Task: pick out, from 9 crystals of space group P31m, one with an effective electron mass of 0.142 mₑ (within 0.020 mₑ). The effective electron mass comes from PBEsol runs in VASP, one crystal per run.

Below is the band gap for each candidate. These values come from earlier calculations.

\begin{tabular}{lr}
\hline
candidate & band gap (eV) \\
\hline
Zn6P3I2Br & 0.424 \\
Cs3As5O9 & 3.050 \\
Cd6Te5S & 0.585 \\
Rb3As5O9 & 2.959 \\
ZnBe3Cd2Te3Se3 & 1.291 \\
Al3Ga3SbAs3P2 & 1.096 \\
Al3Ga2BN6 & 3.375 \\
Al2Ga9InN12 & 1.967 \\
K3As5O9 & 2.934 \\
\hline
\end{tabular}

Earlier results for crystals of space group P31m show a pattern. Those with a larger band gap mostly have a larger effective electron mass. This guides our choice.

Start with Al3Ga2BN6. The calculated effective electron mass is 0.295 mₑ. The result is above the target. We move to K3As5O9, with a smaller band gap of 2.934 eV. Its result is 0.656 mₑ. K3As5O9 does not follow the rule of thumb. Its result is further from the target. Other things besides the band gap matter, so we press on. A smaller band gap should bring the value down. So we try Cd6Te5S, at 0.585 eV. The result is 0.064 mₑ. A straight line through the last two results puts the target at a band gap of about 0.894 eV. Of the candidates left, Al3Ga3SbAs3P2 comes nearest, at 1.096 eV, and it gave 0.124 mₑ. So this crystal is the one sought. We stop here.